This search targets a lattice parameter a of 3.918 Å (within 0.004 Å) for Pd (fcc) by varying the share of Pd replaced by Ir. All runs use PBE in Quantum ESPRESSO. Only the settings 0, 25, 50, 75 and 100 % could be computed, so the answer has to be chosen from among them.

I begin at 75 %, where I find 3.885 Å.

This is too low, and a single run does not show which direction to take, so I run a second calculation at 100 %. It gives 3.868 Å.

Following a straight line through the last two runs, the target should lie near 26 %. The nearest available setting, 25 %, gives 3.918 Å.

This is close enough to 3.918 Å to meet the tolerance, and I stopped there.